Calculations with PBE in VASP 6.6.1 serve to establish the biaxial strain in the (11-20) plane at which LaCrGe3 (P6_3/mmc) attains a maximum atomic spin moment of 1.770 μB, within 0.010 μB. The available runs are restricted to the settings -1.5, 0, +1.5 and +3 %.

Starting at 0 %, the calculation returns 1.554 μB. As the value is too low and its dependence on the setting is not yet known, the next run is placed at -1.5 %. It gives 1.478 μB. Drawing a straight line through the two most recent results gives about +4.3 % for the target. The run at +3 %, the nearest available setting, gives 1.774 μB. This lies within the tolerance, and the search is complete after three runs.